**Searching crystals that contain cobalt for a wanted density**

The aim here is to find, among 10 crystals that contain cobalt, one with a density of 3.8 g/cm³ to within 0.2 g/cm³. Each candidate is calculated in turn using PBEsol in Quantum ESPRESSO 7.5. For guidance, the table below gives the known mean atomic mass of every candidate.

| candidate | structure | mean atomic mass (u) |
|---|---|---|
| CoNi2Mo2 | I4mm | 74 |
| FeCo | Cmme | 57 |
| Mn3Co3Ni2N2 | Pmmm | 49 |
| BaCoS2 | P4/nmm | 65 |
| NbAl2Co | I-4m2 | 51 |
| Fe2Co3Pt | Cmmm | 81 |
| NaZr2CoF11 | C2/m | 32 |
| Co2Cu | CdI2 type | 60 |
| Co2CuAg | P-6m2 | 72 |
| MnCoTe2 | P-3m1 | 92 |

Earlier work on crystals that contain cobalt suggests a helpful rule for them: where the mean atomic mass is higher, the density is mostly higher as well. This guides the choice. Starting with BaCoS2, the calculation gives 5.4 g/cm³. That is too high, so we turn to a crystal with a lower mean atomic mass: FeCo, whose mean atomic mass is 57 u. It gives 8.7 g/cm³. The outcome for FeCo runs against the rule of thumb, so the mean atomic mass cannot be all that matters. We proceed with the remaining candidates. Since the result is above the target, the next candidate should have a lower mean atomic mass. We pick NaZr2CoF11 (32 u), which gives 3.7 g/cm³. This crystal fits the target of 3.8 g/cm³, which ends the search.